This section searches 11 crystals that contain sulfur for a mean nearest-neighbour distance of 2.7353 Å, with a tolerance of 0.0100 Å. The mean nearest-neighbour distance is calculated for each candidate in turn, with PET-OMat-S+D3(BJ) in UPET.

For each candidate, the mean atomic mass is already known:

| candidate | structure | mean atomic mass (u) |
|---|---|---|
| Hf5Se2S8 | P-3m1 | 87 |
| WMoSeS3 | Pm | 76 |
| Ga4SeS3 | P-3m1 | 57 |
| MoSeS | Imm2 | 69 |
| Sb4SeS3I4 | Pm | 97 |
| ZrHfS4 | P2/m | 66 |
| HfSn3Se4S4 | Pm | 82 |
| Mg3HgSe2S2 | Cm | 62 |
| ZnSnS3 | R3c | 56 |
| In6Se5S | Cm | 93 |
| AlGaS3 | C2/m | 39 |

Earlier results for crystals that contain sulfur show that those with a higher mean atomic mass mostly have a larger mean nearest-neighbour distance. This guides the choice of the next candidate.

1. For the first candidate, Hf5Se2S8, the result is 2.5546 Å.
2. That is too low, so a crystal with a higher mean atomic mass comes next: Sb4SeS3I4, whose mean atomic mass is 97 u. It gives 2.7396 Å.

Since the value is within the tolerance, this crystal is the answer, and no further crystals need to be checked.